Which of 11 crystals that contain indium has a band gap of 2.89 eV, within 0.10 eV? We calculate the band gap one candidate at a time with r2SCAN in the unnamed plane-wave code. The crystal structures were relaxed beforehand with PBE. The candidates and their mean atomic mass, which is known in advance, are as follows.

```
candidate	mean atomic mass (u)
Ga2In3As2P3 (Cm)	72.7
GaIn2AsP2 (P4mm)	72.7
InGeBiSe4 (I-4m2)	101.8
AlGaIn2O6 (R3)	42.2
In2GeTe2S2 (I-4m2)	88.8
AlIn3B2P6 (Cm)	48.2
GaInO3 (R-3)	46.5
AlGa2In2As5 (R3m)	77.1
Ta6In5 (P6_3/mmc)	150.9
AlInO3 (R3c)	38.0
GaIn3As4 (R3m)	89.2
```

We let earlier results for crystals that contain indium guide the choice. In those, the ones with a higher mean atomic mass mostly have a smaller band gap.

For AlIn3B2P6, the first candidate, we obtain 0.69 eV.

We need to go up, so we try a lower mean atomic mass: AlInO3 at 38.0 u, which gives 2.91 eV.

This crystal is the one we were looking for, and the search stops here.